### Screening crystals that contain lithium for a target minimum direct gap

Among 13 crystals that contain lithium, one with a minimum direct gap of 3.35 eV, within 0.20 eV, was sought. Candidates were calculated one after another with PBEsol+D3(BJ), using GPAW 26.7.0. The geometries used here came from an earlier relaxation with PBEsol. For all candidates, the mean atomic mass was known beforehand:

```
candidate,mean atomic mass (u)
LiAlO2 (P4_12_12),16
LiMgN (P4_2/mmc),15
LiGaHg2Te4 (I-4),124
LiSiBO4 (I-4),16
KLiZnS2 (I-4m2),35
LiNO3 (R-3c),14
NaLiSe2 (P6_3/mmc),47
LiInS2 (P3m1),46
NaLiIn4Ag2S8 (C2),60
Li2PbO3 (Cmc2_1),45
LiBeSb (P4/nmm),46
LiGaO2 (P4_12_12),27
Li4BrCl3 (C2/m),27
```

In earlier results for crystals that contain lithium, those with a higher mean atomic mass tended to have a smaller minimum direct gap. Candidates were chosen with this in mind. The search began with NaLiSe2, which gave 0.48 eV. The result was too low, so a crystal with a lower mean atomic mass was taken next: LiNO3, whose mean atomic mass is 14 u. It gave 3.42 eV. As this crystal met the target of 3.35 eV, it was taken as the result of the search.